### Selection by shear modulus from crystals that contain titanium

This section searches 10 crystals that contain titanium for a shear modulus of 31.11 GPa ± 4.00 GPa. Calculations use PET-OMat-S in UPET, one candidate at a time. Earlier calculations give the following volume per atom for each candidate.

| candidate | structure | volume per atom (Å³) |
|---|---|---|
| ZrTiAg | P4/nmm | 19.36 |
| TiNb3Al4Ru8 | R-3m | 14.69 |
| ZrHfTi2Mo8 | P3m1 | 17.55 |
| La4TiAs4C | P-6m2 | 32.38 |
| Ti2CuPt | P4/mmm | 15.19 |
| HfTiN | Pm | 13.98 |
| TiNb2Al8 | C2/m | 16.19 |
| TiNb2N3 | C2/m | 10.57 |
| TiRu | CsCl type | 14.62 |
| HfTiNb2C4 | R3m | 11.39 |

Among crystals that contain titanium, a larger volume per atom has mostly gone with a lower shear modulus in earlier results, and the search uses this.

Candidate 1: HfTiNb2C4, result 168.64 GPa.

Too high. Next candidate with a larger volume per atom: La4TiAs4C (32.38 Å³), result 10.94 GPa.

Below target. A candidate with a smaller volume per atom is taken: ZrTiAg, volume per atom = 19.36 Å³, giving 32.49 GPa.

This crystal is the one that was looked for.